Which of the crystals of space group Pmm2 has the wanted minimum direct gap?

Among 10 crystals of space group Pmm2, we look for one with a minimum direct gap of 3.86 eV, within 0.09 eV. The minimum direct gap is calculated with B3LYP using VASP 6.6.1, for one candidate after another. These calculations start from structures that had been relaxed with PBE, not with the method used for the values themselves. The mean atomic mass is already known for every candidate and is listed in the table below.

| candidate | mean atomic mass (u) |
|---|---|
| TiSnPb2O6 | 67.7 |
| SrSn2PbO6 | 62.8 |
| HfTiPb2Se6 | 111.5 |
| Ga3InAs3P | 72.5 |
| BaSn2PbO6 | 67.8 |
| HfTiPb2O6 | 73.7 |
| Sc5In3N8 | 42.6 |
| HfTiPb2S6 | 83.3 |
| ZnCdTeSe | 96.1 |
| CaSn2PbO6 | 58.1 |

In earlier results for crystals of space group Pmm2, the mean atomic mass and the minimum direct gap have mostly moved in opposite directions, so that a higher mean atomic mass usually means a smaller minimum direct gap. We follow this pattern when choosing the next candidate. The first candidate is HfTiPb2S6, with a minimum direct gap of 2.28 eV. Below the target: a lower mean atomic mass is needed, and SrSn2PbO6, at 62.8 u, gives 3.68 eV. A linear estimate from the two most recent results suggests a mean atomic mass of roughly 60.2 u. The closest candidate left is CaSn2PbO6, at 58.1 u, which yields 3.82 eV. This matches the target within the tolerance, so this crystal is the one we were looking for.